## Finding the biaxial strain in the (001) plane at which TaAlSiGeO8 (I-4m2) reaches a target minimum direct gap

At what biaxial strain in the (001) plane does TaAlSiGeO8 (I-4m2) reach a minimum direct gap of 6.657 eV, within 0.004 eV? Calculations with GLLB-SC in GPAW can answer that, as follows. The atomic positions and cell shapes were taken from a prior r2SCAN relaxation. The set of settings is fixed at -0.5, 0, +0.5 and +1 %, and runs outside that set are not possible.

At +0.5 % the result is 6.596 eV. This is too low. One run does not show which direction to move in, so the second run is at +1 %, giving 6.567 eV. The linear estimate from the last two runs is about −0.55 %. The nearest setting I can use is −0.5 %, and it gives 6.657 eV. That is within tolerance of the target, so the search stops here.